A crystal with a volume per atom of 26.59 Å³, to within 0.70 Å³, is to be found among 12 crystals that contain aluminium. Each candidate is calculated in turn with LDA in CP2K 2026.2. Known values of the mean atomic mass for the candidates are given in the following table.

```
candidate      structure  mean atomic mass (u)
Al2In2AsN3            Cm                  50.1
Sc2AlN3             C2/m                  26.5
Sc2Al3BN6           P3m1                  22.1
AlGa2In2As3P2         Cm                  68.3
MgAlGaSe4            I-4                  62.4
Al5Sb4As             R3m                  69.7
AlGa2N3               Cm                  34.7
GaAlP2            Pmn2_1                  39.7
Sc2AlGa3N6          P2/m                  34.2
AlSiTe              R-3m                  60.9
Al5Ga3In2Sb10         Pm                  89.6
Al3Ga2P5           I-4m2                  37.5
```

The choice was guided by earlier results for crystals that contain aluminium, in which the volume per atom is mostly larger where the mean atomic mass is higher.

The calculation for the first candidate, Sc2Al3BN6, yields 10.68 Å³. The last value lies below the target. Moving to a higher mean atomic mass, Al5Sb4As (69.7 u) is calculated, and 27.14 Å³ is obtained. The target of 26.59 Å³ is matched within the tolerance by this crystal, and the search was closed after two runs.